### Finding the biaxial strain in the (0001) plane that gives GaIn3Se3S (P3m1) a chosen density

The density of GaIn3Se3S (P3m1) is to be brought to 5.41 g/cm³, within 0.02 g/cm³, by a suitable choice of biaxial strain in the (0001) plane. The calculations use PBE+D3(BJ) in the unnamed code. Runs are possible at -3, -1.5, 0, +1.5 and +3 %, and not at any setting in between.

A first run is made at 0 %. It gives 5.19 g/cm³.

It is known that stretching a crystal usually lowers its density. As the value obtained so far is too low, the search moves to −3 %, and the result there is 5.41 g/cm³.

The result lies within the tolerance, and the search stops here.